The density of TaC (rock salt) should come to 14.280 g/cm³, give or take 0.300 g/cm³. We vary the share of Ta replaced by Nb and compute the density with PBE in Quantum ESPRESSO. Calculations exist for 0, 25, 50, 75 and 100 % and for no other settings.

First run: 50 %, giving 11.009 g/cm³. Below target. With only one run the direction is unclear, so we test 25 %, which gives 12.651 g/cm³. A straight line through the last two points gives about 0 %. The nearest available setting is 0 %. It yields 14.297 g/cm³. That is close enough to 14.280 g/cm³. The search stops after three runs.